Crystals that contain sulfur: a search by density

Using LDA in CP2K, I calculate the density of 10 crystals that contain sulfur one by one until one comes to 5.34 g/cm³, within 0.20 g/cm³. For each candidate I already have the mean atomic mass, shown in the table below.

<table>
<tr><th>candidate</th><th>structure</th><th>mean atomic mass (u)</th></tr>
<tr><td>MgZn3S4</td><td>R3m</td><td>44</td></tr>
<tr><td>HgSO4</td><td>Pmn2_1</td><td>49</td></tr>
<tr><td>Hg4SeS3</td><td>Pmm2</td><td>122</td></tr>
<tr><td>ZrSeS</td><td>R3m</td><td>67</td></tr>
<tr><td>Mg2ZnS3</td><td>I-4m2</td><td>35</td></tr>
<tr><td>ZnCdSeS</td><td>P3m1</td><td>72</td></tr>
<tr><td>Hg5Se2S3</td><td>R3m</td><td>126</td></tr>
<tr><td>Mg4PbS5</td><td>I4/mmm</td><td>46</td></tr>
<tr><td>MoTeS</td><td>Cm</td><td>85</td></tr>
<tr><td>Ga2TeS</td><td>P4/mmm</td><td>75</td></tr>
</table>

In earlier results for crystals that contain sulfur, the mean atomic mass and the density mostly rise together: a higher mean atomic mass usually means a higher density. I let this guide the search. I start with MgZn3S4. The calculation gives 3.70 g/cm³. The result is below the target. I therefore choose ZnCdSeS, with a higher mean atomic mass of 72 u, and get 5.24 g/cm³. That fits 5.34 g/cm³ within the tolerance, and the search ends after two runs.